We look for the pressure that brings the lattice parameter a of ZnSiN2 (R3m) to 3.0006 Å, within 0.0030 Å, using MS2 calculations in VASP 6.6.1. Only the settings 0, 5, 10 and 15 GPa are available for runs.

At 0 GPa the first run gives 3.0462 Å.

The result so far is too high. As pressure usually shortens the lattice parameters, the search moves to 10 GPa, which yields 2.9989 Å.

The target 3.0006 Å is met within the tolerance, and the search ends.

Interpolating between the runs gives about 9.64 GPa for exactly 3.0006 Å.